### The strain along [100] under uniaxial stress at which Ba2In2O5 (Ima2) reaches a target minimum direct gap

Calculations with PBE in SIESTA were used to find the strain along [100] under uniaxial stress at which Ba2In2O5 (Ima2) has a minimum direct gap of 1.139 eV, within 0.005 eV. All structures were first relaxed with PBEsol, a method other than the one used here. Runs can be performed at -2.25, -1.5, -0.75 and 0 %, and at no other setting.

We started at 0 % and obtained 1.081 eV.

At the end of the range, the first run fell short of the target. This leaves only settings on one side as candidates. We therefore turn to −1.5 %. It gives 1.141 eV.

This lies within the tolerance of the target value. No further runs are needed.

From interpolation between the runs, exactly 1.139 eV corresponds to about −1.450 %.